For BaTiO3 (R3m), the biaxial strain in the (0001) plane is sought at which the band gap equals 3.812 eV within a tolerance of 0.020 eV. The band gap is calculated with HSE06 using VASP 6.6.1. The underlying structures are those obtained from an earlier relaxation with PBE. Calculations are available only at -3, -1.5, 0, +1.5 and +3 %.

Initially, a run is made at 0 %. It returns 4.067 eV. The value is higher than the target. To establish which way to proceed, a second calculation is performed at -1.5 %, which yields 3.962 eV. On a linear estimate from the last two points, the target would be met at about -3.6 %. A run at -3 %, the nearest setting available, gives 3.810 eV. This satisfies the tolerance. The search therefore ends, having required three runs in total.